The aim is to find the pressure at which Zn2SeS (R3m) has a volume per atom of 20.52 Å³, to within 0.04 Å³. Calculations were performed with PBEsol using VASP. The search is restricted to the computed settings, namely 0, 1, 2 and 3 GPa.

The first run, at 0 GPa, gives 20.79 Å³. As pressure lowers the volume per atom, and the value obtained so far was too high, the search continued with 1 GPa. The result was 20.51 Å³. The search therefore ends, having required two runs in total. By interpolation between runs, the setting for exactly 20.52 Å³ is about 0.96 GPa.